### Locating a target effective electron mass for CsF (rock salt) by varying the share of Cs replaced by K

For CsF (rock salt), the aim is an effective electron mass of 0.416 mₑ, within 0.007 mₑ, and the quantity to be varied is the share of Cs replaced by K. The calculations were carried out at the rSCAN level in GPAW. All structures had been relaxed beforehand at the r2SCAN level. Calculations are, however, available only at 0, 25, 50, 75 and 100 %, so the answer must be drawn from these settings alone.

The first run, at 25 %, gives 0.458 mₑ.

The value exceeds the target. Since one run alone does not reveal the direction of change, a further calculation is performed at 75 %, yielding 0.516 mₑ.

The last step went the wrong way, so the next run is at 0 %, on the other side. It gives 0.414 mₑ.

The target of 0.416 mₑ is thereby met to within the tolerance, and the search stops here.

The table that follows sets out all of these runs in the sequence in which they were performed.

| share replaced (%) | electron mass (mₑ) |
|---|---|
| 25 | 0.458 |
| 75 | 0.516 |
| 0 | 0.414 |